**Which of the crystals that contain arsenic has the wanted minimum direct gap?**

The goal here is to find, among 13 crystals that contain arsenic, a crystal with a minimum direct gap of 0.32 eV, within 0.07 eV. Each candidate is calculated separately with PBE+D3 in SIESTA.

We start from the formation energy of each candidate, which earlier calculations have already provided:

| candidate | formation energy (eV/atom) |
|---|---|
| Ga5AsP4 (I-4) | -0.4249 |
| AlGa4As5 (I-4) | -0.3983 |
| Al3SbAsP (Imm2) | -0.3908 |
| AsI3 (R-3) | -0.7595 |
| AlGaSbAs (P3m1) | -0.2721 |
| Ag3AsO3 (R3c) | -0.5113 |
| AlGa5As6 (Cm) | -0.3812 |
| Ga5As3P2 (R3m) | -0.3898 |
| AlGa4SbAs4 (I-4m2) | -0.3377 |
| Al5SbAs4 (Cm) | -0.4179 |
| Al2InAsP2 (I-4m2) | -0.4574 |
| As2IBrO2 (P4mm) | -0.7426 |
| Al5As3P2 (R3m) | -0.5578 |

For crystals that contain arsenic, a higher formation energy has mostly gone together with a smaller minimum direct gap in earlier results, and this helps us decide which candidate to try.

1. For Al3SbAsP, the first candidate, the calculated minimum direct gap is 1.20 eV.
2. Since the result is above the target, we look for a higher formation energy. AlGaSbAs, at -0.2721 eV/atom, gives 0.28 eV.

This crystal is the one we were looking for, so the search ends after two runs.